# Searching crystals that contain hafnium for a target Fermi velocity

The goal is a Fermi velocity of 3.306 ×10⁵ m/s, within 0.200 ×10⁵ m/s, among 11 crystals that contain hafnium. We calculate candidates one by one with LDA (VWN) in FLEUR MaX-R8.1. We take the structures from an earlier relaxation with r2SCAN. We start from the mean atomic mass, already known for all candidates:

| candidate | mean atomic mass (u) |
|---|---|
| ZrHfSi2 (P4/mmm) | 81 |
| ZrHf2N (Cmmm) | 116 |
| HfTaCu2 (P-6m2) | 122 |
| HfNbCN (P4/mmm) | 74 |
| Hf2TiN (Cmmm) | 105 |
| HfTaCN (R3m) | 96 |
| HfPt (Cmcm) | 187 |
| HfAl (Cmcm) | 103 |
| HfTaC2 (P-6m2) | 96 |
| Hf2Mo (I4/mmm) | 151 |
| Hf2NbN (Cmmm) | 116 |

We choose candidates using a trend from earlier results for crystals that contain hafnium: where the mean atomic mass is higher, the Fermi velocity is mostly lower.

We start with HfNbCN, which gives 7.824 ×10⁵ m/s. Too high, so we pick Hf2Mo, with a higher mean atomic mass of 151 u, and get 3.189 ×10⁵ m/s. This is the crystal we look for, and no further candidates are needed.